Here the question is which of 11 crystals of space group P-4m2 reaches a maximum zone-centre phonon frequency without LO shift of 587 cm⁻¹ within 20 cm⁻¹, answered by calculating one candidate at a time with PBE in SIESTA 5.4.2. Listed below is the volume per atom for each candidate, as known from earlier calculations.

| candidate | volume per atom (Å³) |
|---|---|
| ScInN2 | 15.50 |
| HfTiO4 | 10.77 |
| MnHgS2 | 23.80 |
| CdCoO2 | 13.93 |
| GaSbN2 | 15.64 |
| Ga2AsP | 22.70 |
| ScBN2 | 9.85 |
| GaAlAs2 | 23.95 |
| ScGaN2 | 13.34 |
| In2AsP | 28.32 |
| YGaN2 | 15.14 |

The choice of candidates was guided by earlier results for crystals of space group P-4m2, in which those with a larger volume per atom mostly show a lower maximum zone-centre phonon frequency without LO shift.

To begin, GaAlAs2 is taken, giving a maximum zone-centre phonon frequency without LO shift of 364 cm⁻¹. Since the value is below the target, the next choice is GaSbN2, whose volume per atom is smaller at 15.64 Å³. The result is 483 cm⁻¹. Below target. Next is HfTiO4, chosen for its smaller volume per atom (10.77 Å³), with the result 683 cm⁻¹. Joining the last two results by a straight line gives an estimated volume per atom of about 13.11 Å³, and ScGaN2, with 13.34 Å³, is the closest candidate left. Its result is 620 cm⁻¹. The linear estimate based on the last two results is a volume per atom of about 14.69 Å³. Of the candidates not yet calculated, YGaN2 (15.14 Å³) lies nearest and yields 580 cm⁻¹. Hence this crystal is the one being looked for, and no further candidates need to be examined.